Which of these 13 crystals that contain tin has an effective electron mass of 0.574 mₑ, within 0.010 mₑ? I calculated the effective electron mass with PBE+U in SIESTA, one candidate at a time. I collected the band gap of the candidates from earlier calculations in this table:

| candidate | band gap (eV) |
|---|---|
| Si2GeSnO8 (Immm) | 1.64 |
| GeSnO4 (F-43m) | 1.07 |
| HfSi2SnO8 (Immm) | 1.91 |
| BaSrSnPbO6 (P3m1) | 1.42 |
| SrCaSn2O6 (Imm2) | 1.52 |
| BaSrTiSnO6 (I-4) | 2.46 |
| Ti2SnPb3O9 (Cmm2) | 2.12 |
| TiSnPb2O6 (Amm2) | 1.66 |
| Zr2SnPb3O9 (Amm2) | 2.62 |
| Ba2TiSnO6 (Amm2) | 1.42 |
| Li8SnO6 (R-3) | 3.48 |
| TiSnPb2O6 (P4mm) | 1.92 |
| Ba3ZrTiSnO9 (Amm2) | 2.64 |

Among crystals that contain tin, a larger band gap has mostly gone with a larger effective electron mass in earlier results, so I let that guide which candidate to try. The search starts at Zr2SnPb3O9, whose effective electron mass is 0.392 mₑ. Too low. I moved to Li8SnO6, whose band gap is larger at 3.48 eV, and got 0.582 mₑ. This is the crystal I was looking for, so the search ends here.